Here the task is to find, among 13 crystals of four elements, a crystal with a band gap of 1.2 eV, within 0.1 eV. The band gap is calculated in CP2K with PBE, candidate by candidate. Before these calculations, the structures were relaxed with r2SCAN. The candidates and their known mean atomic masses are as follows.

```
candidate	structure	mean atomic mass (u)
SiGe2SnO8	Pm	35
TaW5CN5	P3m1	99
LaAl2BiO6	I-42m	50
Zn5CdSe4S2	R3	68
Ba2TiNbO6	P4/mmm	51
LaY2AlO6	R3	44
KTi2BiO6	Fm-3m	44
SrTiAl2O6	I-42m	29
KLaZr2O6	Pmm2	46
ZrNb2CN2	P3m1	53
Ba2PbBiO6	C2/m	79
LuAl2InAs4	P4/mmm	80
NaLaZr2O6	Fm-3m	44
```

Since earlier results for crystals of four elements mostly pair a higher mean atomic mass with a smaller band gap, the candidates are chosen accordingly.

For LaAl2BiO6, the first candidate, the calculated band gap is 2.4 eV.

The result is too high. The next candidate therefore has a higher mean atomic mass: Ba2PbBiO6, at 79 u, which gives 0.0 eV.

A straight line through the last two results suggests a mean atomic mass near 64 u. Zn5CdSe4S2, at 68 u, is the nearest remaining candidate and yields 1.2 eV.

Zn5CdSe4S2 meets the target with 1.2 eV, after three runs.